Our task is to find the pressure at which CsNaS (P4/nmm) has a volume per atom of 27.844 Å³, within 0.080 Å³. We shall do this by running PBEsol calculations in SIESTA 5.4.2. Runs are possible at 0, 0.5, 1 and 1.5 GPa, and at no other settings in between or beyond these.

A first run at 0 GPa returns 29.462 Å³. So far the value is too high. Since pressure lowers the volume per atom, the next setting to try is 1 GPa, which gives 28.329 Å³. If we draw a straight line through the last two results, it meets the target at roughly 1.43 GPa. We therefore run at 1.5 GPa, the closest available setting, and get 27.841 Å³. The result is close enough to the target value of 27.844 Å³, so no further runs are needed.